Which strain along [110] under uniaxial stress gives CdSn3Pb2Te6 (P4/mmm) the transverse strain we want?

For CdSn3Pb2Te6 (P4/mmm), the aim is a transverse strain of −0.042 %, within 0.005 %. The question is what strain along [110] under uniaxial stress gets there, and PBEsol calculations in GPAW answer it. Here the choice is restricted: a run can be set up at -1, -0.5, +0.5 and +1 %, but nowhere else.

The search opens at −0.5 %, with a result of 0.024 %. The result so far is too high, and physics points the way: a crystal that is stretched in one direction usually shrinks across it. Moving accordingly to +1 % gives −0.052 %. Since −0.5 % and +1 % bracket the target, +0.5 %, which lies between them, comes next. The result is −0.025 %. No available setting hits the target. Between the neighbouring settings +0.5 % and +1 %, the results bracket −0.042 % without either being close enough. Of the pair, +1 % comes nearest, at −0.052 %. Drawing a straight line between the two results suggests the target would be met at about +0.81 %.